# Finding the share of Zr replaced by Sn that gives Zr3Hf3O2 (P321) a target formation energy

The aim is to find the share of Zr replaced by Sn that brings the formation energy of Zr3Hf3O2 (P321) to -1.4206 eV/atom, with a tolerance of 0.0060 eV/atom. Runs were done with PBEsol in VASP. Calculations can be carried out at 0, 33.3, 66.7 and 100 % only.

Starting at 0 %, the result is -1.4789 eV/atom. A result that is too low at the edge of the range leaves only one direction open. Accordingly, 33.3 % was chosen next, giving -1.4320 eV/atom. The last step went the right way but not far enough, so 66.7 % is tried next. It gives -1.4168 eV/atom. The target is reached at 66.7 %, where -1.4168 eV/atom is obtained. This took three runs.